Goal: find among 13 crystals that contain rhodium a crystal whose volume per atom is 14.47 Å³, within 0.30 Å³. Each candidate was calculated separately with r2SCAN in VASP. The table below gives the known mean atomic mass of each candidate.

```
candidate              mean atomic mass (u)
RhPSe (P2_13)                         70.95
Ta2Rh (I4/mcm)                       154.94
Al4NiRhRu2 (Pmm2)                     58.96
BaRh2Sb2 (I4/mmm)                    117.33
Ni3RhRu (Cm)                          76.01
RhIr (Pmmm)                          147.56
Al3Rh (P4/mmm)                        45.96
NbRhPb (half-Heusler)                134.34
ZnCdRh4O8 (F-43m)                     51.24
RhAgO2 (R-3m)                         60.69
NbRh6Mo (P-6m2)                      100.79
LaLuRh6B4 (P6/mmm)                    81.22
VRh6Sb (P4/mmm)                       98.77
```

Among crystals that contain rhodium, a higher mean atomic mass had mostly gone with a larger volume per atom in earlier results, and we chose candidates accordingly. A first calculation for RhAgO2 gave 11.90 Å³. The value was below the target. We moved to a higher mean atomic mass and took LaLuRh6B4 (81.22 u), which gave 13.31 Å³. A linear estimate gave about 98.11 u for the mean atomic mass. The closest candidate left was VRh6Sb, with 98.77 u, and it came out at 14.32 Å³. That matched the target of 14.47 Å³, and no further crystals were checked.